This page tracks a search for the share of Si replaced by Sb that brings the lattice parameter b of TiSi2 (Cmcm) to 14.76 Å within 0.07 Å, with each run done in VASP at the PBEsol level. The calculations can only be carried out at 0, 5, 12.5 and 25 %, so the answer has to come from among these settings.

The search begins at 5 %, where the value is 13.51 Å. That is below the target. To see which way the value moves, we also ran at 12.5 % and obtained 13.80 Å. That moved in the right direction without reaching the target, so we continue to 25 % and get 14.73 Å. This lies within the tolerance of the target, so the search ends here, after three runs.